# Matching a desired density of states near the Fermi level within a set of crystals that contain titanium

We want to find, among 11 crystals that contain titanium, one whose density of states near the Fermi level is 0.22 states/eV per atom to within 0.02 states/eV per atom. Each candidate is calculated in turn with optB88-vdW in CP2K 2026.2. All structures were first relaxed with PBEsol and then used as they were.

The candidates and their known mean atomic mass are these:

```
candidate,mean atomic mass (u)
TiMoN (Imma),53
TiHgPd2 (Heusler),115
TiIrSi2 (Pmc2_1),74
Ti3TaSi4 (Pmmm),55
ZrTiSi4 (Amm2),42
Ti5Al2C3 (R-3m),33
TiSe (NiAs type),63
TiTaRu2 (P4/mmm),108
TiMoC (R3m),52
HfTi2N3 (I4/mmm),53
TiNb3CN3 (R3m),48
```

The choice is guided by a trend seen in earlier results for crystals that contain titanium: a higher mean atomic mass mostly comes with a higher density of states near the Fermi level.

The first candidate is TiMoN, and its density of states near the Fermi level comes out as 0.61 states/eV per atom.

The result is too high. Following the rule of thumb, we pick ZrTiSi4, which has a lower mean atomic mass of 42 u, and obtain 0.22 states/eV per atom.

This is the crystal we wanted, and the search ended after two runs.